Using PBEsol in GPAW 26.7.0, we looked for the strain along the line at right angles to a shortest lattice vector under uniaxial stress at which the electron affinity of Bi4Te5Se (single layer) comes to 4.725 eV, allowing a deviation of 0.010 eV. The available runs are restricted to 0, +1.2, +2.4 and +3.6 %, and intermediate settings were not computed.

The search began at 0 %, where the value is 4.582 eV. With the first run at an extreme setting giving too low a value, there was only one way to go, and +2.4 % was run next, giving 4.731 eV. With this the target of 4.725 eV is met within the tolerance, and the search is complete.